# Search among crystals that contain silicon for a crystal with a set effective hole mass

Among 11 crystals that contain silicon, a crystal with an effective hole mass of 1.51 mₑ, within 0.09 mₑ, is sought. Candidates are calculated one after the other with r2SCAN+rVV10 in VASP. Before the values were calculated, the structures were relaxed with r2SCAN. Earlier calculations provide the band gap of every candidate, as shown below.

| candidate | band gap (eV) |
|---|---|
| Si2Ge3Sn (Cc) | 0.6 |
| Cs2SiCl3F3 (Fmm2) | 5.2 |
| Mg2SiGeO6 (Cc) | 4.1 |
| Si3Ge5SnPb (P1) | 0.5 |
| HfSi2GeO8 (Immm) | 3.3 |
| ZrSiSn2O6 (Amm2) | 2.3 |
| SiO2 (rutile) | 6.5 |
| Hf3SiO8 (Immm) | 3.3 |
| Y12SiO20 (I23) | 3.4 |
| SiGeSnO6 (P1) | 3.7 |
| SiGe2SnO8 (Pm) | 2.6 |

The selection is guided by a trend seen in earlier results for crystals that contain silicon: where the band gap is larger, the effective hole mass is mostly larger as well.

A first calculation was made for Si2Ge3Sn, giving 0.13 mₑ.

Since the result was too low, HfSi2GeO8 was chosen next for its larger band gap of 3.3 eV. A value of 1.51 mₑ was obtained.

The target of 1.51 mₑ is met by this crystal, so the search is ended here.